To find the biaxial strain in the (0001) plane at which the minimum direct gap of BN (P-6m2) comes to 4.10 eV (within 0.01 eV), I ran GFN1-xTB calculations in tblite. Settings other than -1.6, -0.8, 0, +0.8 and +1.6 % could not be run, so only those values are covered.

A first run at +1.6 % yields 3.85 eV. With the first run at the end of the range already too low, the search could only move one way. Running 0 % gave 3.97 eV. Linearly, the last two runs point to about -1.73 %. I used -1.6 %, the nearest setting, and got 4.10 eV. That matches 4.10 eV within tolerance, so the search is done.